This entry identifies which of 15 arsenic-doped crystals that contain carbon has a substitution energy of 1.276 eV, within 0.100 eV. It calculates the substitution energy for one candidate at a time with PET-OMat-S in UPET.

The table below lists the distance to the site's neighbours for each candidate, taken from earlier calculations.

```
candidate    crystal structure                                                                defect  mean distance to neighbours (Å)
ZnCN2                    I-42d                                            As-doped, cell of 32 atoms                           1.8045
Si4PbC5                   P3m1                                            As-doped, cell of 30 atoms                           2.2764
SiC                zinc blende                                            As-doped, cell of 54 atoms                           2.1960
Si6Ge5C                   P3m1                                            As-doped, cell of 36 atoms                           2.4272
Si6GeC5                     Cm                                            As-doped, cell of 36 atoms                           1.9816
Al2CS                      R3m    As-doped, −2% biaxial strain in the (0001) plane, cell of 28 atoms                           2.3573
TiSiC2                      Cm                                            As-doped, cell of 40 atoms                           2.3222
TaSiC2                    P3m1                                            As-doped, cell of 36 atoms                           2.4550
Si2GeC                   P-4m2                                            As-doped, cell of 32 atoms                           2.3579
Si5C                     I-4m2                                            As-doped, cell of 30 atoms                           2.5097
Si3Ge2Sn2C3               P3m1                                            As-doped, cell of 30 atoms                           2.0669
Li3LaSeC                  P3m1                                            As-doped, cell of 24 atoms                           2.6129
Si9GeC4                     Cm                                            As-doped, cell of 28 atoms                           2.0113
Si4GeC                    P3m1    As-doped, −2% biaxial strain in the (0001) plane, cell of 24 atoms                           2.3527
WSiC2                     P3m1  As-doped, −0.5% biaxial strain in the (0001) plane, cell of 32 atoms                           2.2417
```

In earlier results for arsenic-doped crystals that contain carbon, the substitution energy is mostly lower when the distance to the site's neighbours is larger. The candidates are chosen with this in mind.

Starting with As-doped Si4GeC, the search obtains -0.096 eV.

Since the value lies below the target, the search picks As-doped Si3Ge2Sn2C3, whose distance to the site's neighbours of 2.0669 Å is smaller. It gives 1.201 eV.

The search ends here, after two runs, with this crystal as the answer.